The volume per atom of TiNbSi4 (F222) depends on the strain along [001] under uniaxial stress. Using PBEsol in CP2K 2026.2, we search for the setting that brings it to 14.166 Å³, within 0.010 Å³. Each run must use one of the following settings: -1.5, -0.75, 0, +0.75 and +1.5 %.

Starting at 0 %, the value comes out as 14.261 Å³. Because the current value is too high and stretching a crystal usually gives it more volume, the setting is moved accordingly. The run at -0.75 % gives 14.194 Å³.

Since the previous step did not go far enough, the search continues at -1.5 %, with the result 14.127 Å³. The settings -1.5 % and -0.75 % are neighbours, and the target of 14.166 Å³ lies between their results, but neither result is within the tolerance. The closer of the two is -0.75 %, with 14.194 Å³. A straight line between the two results reaches the target at about -1.06 %.